# Locating a desired band gap among crystals of space group Imm2 that contain selenium

I searched 14 crystals of space group Imm2 that contain selenium for a band gap of 0.515 eV within 0.060 eV. The band gap of each candidate was computed individually with r2SCAN in VASP 6.6.1. For each candidate, the formation energy was already available from earlier calculations. These values are as follows.

| candidate | formation energy (eV/atom) |
|---|---|
| Zn3Te2Se | -0.6461 |
| GeSb2Te2Se2 | -0.0879 |
| In3BiTe4Se2 | -0.2083 |
| Zn5Te2Se2S | -0.7247 |
| Sc8Te3Se5 | -1.6032 |
| Zn5TeSe3S | -0.7916 |
| Au2GeSe3 | -0.0475 |
| BiSb3Te4Se2 | 0.0165 |
| In2SeS2 | -0.7048 |
| Cd5Te4Se | -0.5953 |
| Hg3Te2Se | -0.2040 |
| Zn3TeSeS | -0.7566 |
| MgCd2SeS2 | -1.0427 |
| ZnCd2Te2Se | -0.6076 |

For crystals of space group Imm2 that contain selenium, earlier results indicate that the band gap is mostly smaller where the formation energy is higher. I chose the candidates accordingly.

A first calculation for ZnCd2Te2Se gave 1.049 eV. The value was too high. In3BiTe4Se2 has a higher formation energy (-0.2083 eV/atom) and gave 0.000 eV. I estimated the required formation energy at about -0.4043 eV/atom with a straight line through the last two points. Cd5Te4Se, at -0.5953 eV/atom, was the closest match left and gave 0.998 eV. I found no crystal that meets the target of 0.515 eV. Judging by the values obtained and by the rule used to choose candidates, the sought crystal would have a formation energy from -0.5953 eV/atom to -0.2083 eV/atom. None of the candidates not yet computed lies in this interval. Of those computed, Cd5Te4Se came closest, with 0.998 eV.